Target: volume per atom of 11.586 Å³, within 0.600 Å³, among 13 crystals of space group Pmm2. Method PBE+D3(BJ), program VASP 6.6.1, one candidate per run. Already available for all candidates is the mean atomic mass:

```
candidate   mean atomic mass (u)
NbW3S8                        75
VW3S8                         72
Ta2VMoS8                      64
ReW2MoS8                      76
TaW3S8                        82
HgSnTeSe                     131
LaBiBr2N2                     89
Al2B3As3N8                    26
ZrWMo2S8                      60
GaB3PN3                       22
CdSn5O6                       67
SiGeBi2Cl2                    98
ZrMoPCl                       63
```

For crystals of space group Pmm2, a higher mean atomic mass has mostly been found together with a larger volume per atom in earlier results. The next candidate was selected on this basis.

The search begins with HgSnTeSe, which gives 27.639 Å³.

Above target, hence a candidate with a lower mean atomic mass: ZrWMo2S8 (mean atomic mass 60 u) gives 18.174 Å³.

Too high. Next is Al2B3As3N8, whose mean atomic mass is lower (26 u). Result: 11.495 Å³.

This crystal is the one sought, and the search ends here.